This section determines the biaxial strain in the (110) plane at which the maximum zone-centre phonon frequency without LO shift of SrF2 (fluorite) reaches 292.9 cm⁻¹, within 0.8 cm⁻¹. The answer is obtained from PBEsol calculations in Quantum ESPRESSO. The available runs are restricted to the settings -1.2, 0, +1.2 and +2.4 %.

The first run, at 0 %, gives 280.9 cm⁻¹. The value is too low, but one run alone does not indicate the direction of change, so a second run follows at -1.2 %, giving 292.6 cm⁻¹. The result agrees with the target of 292.9 cm⁻¹ within the tolerance, so no further run is needed.